# Finding a crystal with a given longitudinal speed of sound among crystals that contain indium

The task is to find which of 13 crystals that contain indium has a longitudinal speed of sound of 3.891 km/s, give or take 0.100 km/s. Each candidate is calculated in turn with PET-MAD-S 1.6, using UPET 0.3.1.

The following table shows the mean atomic mass of each candidate, a property available before the search begins.

```
candidate              structure  mean atomic mass (u)
Y2GaIn3N6                     Cm                 56.34
InAuSn2                    P-3m1                137.30
AlIn2AsP2                   P3m1                 65.58
In3SbAsP                      Cm                 95.35
TaVIn2O8                    Amm2                 49.13
AlInSbN                     P3m1                 69.39
ScAl3In4N8                    Cm                 43.58
InAlSb2                    P-4m2                 96.33
SrInN                   P4_2/mmc                 72.15
MgIn4HgS8                  F-43m                 67.19
InI                    CsCl type                120.86
Al2GaIn2Sb3As2                Pm                 86.85
InWO3           cubic perovskite                 69.33
```

The choice of candidates is guided by what earlier results show for crystals that contain indium: a higher mean atomic mass usually comes with a lower longitudinal speed of sound.

1. The calculation for Al2GaIn2Sb3As2, the first candidate, gives 4.207 km/s.
2. The last result lies above the target, which calls for a higher mean atomic mass. The candidate In3SbAsP, at 95.35 u, yields 3.996 km/s.
3. A straight line through the last two results puts the target at a mean atomic mass of about 99.58 u. Of the candidates left, InAlSb2 comes nearest (96.33 u), and it gives 3.916 km/s.

That result lies within the tolerance, which makes this crystal the one being sought. The search ends after three runs.